Among 10 crystals that contain arsenic, a crystal with a maximum zone-centre phonon frequency without LO shift of 307 cm⁻¹, within 20 cm⁻¹, was sought by calculating the maximum zone-centre phonon frequency without LO shift of one candidate after another with GFN1-xTB in tblite. Earlier calculations give the mean nearest-neighbour distance for each candidate, as shown below.

| candidate | mean nearest-neighbour distance (Å) |
|---|---|
| GaIn4AsP4 (R3m) | 2.5312 |
| AlGa5As6 (R3) | 2.4645 |
| AlGa5As4P2 (R3) | 2.4353 |
| Al4As3P (Pmm2) | 2.3909 |
| AlGa2As2P (Cm) | 2.4086 |
| In7As2P3N2 (Imm2) | 2.4517 |
| Al4AsP3 (R3m) | 2.3904 |
| Al4Ga2As5N (P3m1) | 2.3117 |
| GaB5As2N4 (Amm2) | 1.5880 |
| B2AsN (P-4m2) | 1.7891 |

In earlier results for crystals that contain arsenic, the maximum zone-centre phonon frequency without LO shift mostly falls as the mean nearest-neighbour distance rises, and this relation guided which candidate came next.

For AlGa2As2P, the first crystal calculated, the maximum zone-centre phonon frequency without LO shift is 385 cm⁻¹. The value being too high, the search turns to AlGa5As6, which has a larger mean nearest-neighbour distance (2.4645 Å). Its calculated value is 314 cm⁻¹. This crystal is therefore the one that was sought, and the search ended there.